What biaxial strain in the (001) plane puts the volume per atom of AgMo7 (C2/m) at 15.80 Å³? Within 0.03 Å³ is good enough. We try settings one by one with PBEsol in GPAW. Runs are possible at -1, 0, +1 and +2 %. That's the full list.

At 0 %, the result is 15.46 Å³. That's our starting point. So far the value is too low. We know that stretching a crystal usually gives it more volume. So the next setting is +1 %. It gives 15.63 Å³.

Draw a straight line through the last two runs. It hits the target at about +2.0 %. The nearest setting we can use is +2 %. There we get 15.80 Å³. Close enough to 15.80 Å³. We can stop.

Here is the full list of runs, in the order they were done.

| strain (%) | volume per atom (Å³) |
|---|---|
| 0 | 15.46 |
| 1 | 15.63 |
| 2 | 15.80 |